Finding the share of P replaced by Se that gives GaP (zinc blende) a target distance to the site's neighbours

To find the share of P replaced by Se that brings the distance to the site's neighbours of GaP (zinc blende) to 2.419 Å (within 0.030 Å), I ran a series of PBEsol+D3(BJ) calculations with GPAW. For this one, runs can be done at 0, 6.25, 12.5 and 25 % and nowhere in between.

I started at 0 %, which gives 2.356 Å.

The first run already used the setting at the end of the range, and the value came out too low. That leaves only the settings on one side to try, so the next run was 12.5 %. It gave 2.514 Å.

A linear estimate from the last two runs says about 5.0 %. So the next run is at 6.25 %, the nearest available, giving 2.512 Å.

So the search finishes without a setting that works. The target 2.419 Å lies between the values for the adjacent settings 0 % and 6.25 %, and neither is within tolerance. 0 % is the nearer of the two at 2.356 Å. Drawing a straight line between them gives an estimate of about 2.5 %.